The question was at which biaxial strain in the (110) plane the volume per atom of LaIrP (I4_1md) would reach 19.679 Å³, within 0.020 Å³, and we answered it with PBEsol calculations in the unnamed plane-wave code. Only the settings -2.25, -1.5, -0.75 and 0 % are admissible for the calculations.

To begin with we ran at 0 %, and the result was 20.067 Å³. Since stretching a crystal usually gives it more volume, and our value was too high, we went to −0.75 % next. It came out at 19.927 Å³. The linear estimate from the last two runs put the target at about −2.08 %, so we went to −2.25 %, the nearest available setting. That gave 19.673 Å³. This was close enough to 19.679 Å³, so no further runs were needed.